The aim was to find the biaxial strain in the (0001) plane that brings the mean nearest-neighbour distance of ZnCdSeS (P3m1) to 2.4621 Å, within a tolerance of 0.0020 Å, on the basis of PBE calculations carried out in VASP. Runs can be carried out only at -2.4, -1.2, 0, +1.2 and +2.4 %, with no intermediate settings.

We began at +1.2 %, which yields 2.4520 Å.

With the current value too low, the choice of the next setting follows from the fact that stretching a crystal usually moves its atoms apart. Accordingly, +2.4 % is calculated next and yields 2.4617 Å.

This agrees with the target of 2.4621 Å within the tolerance, and the search therefore ends here.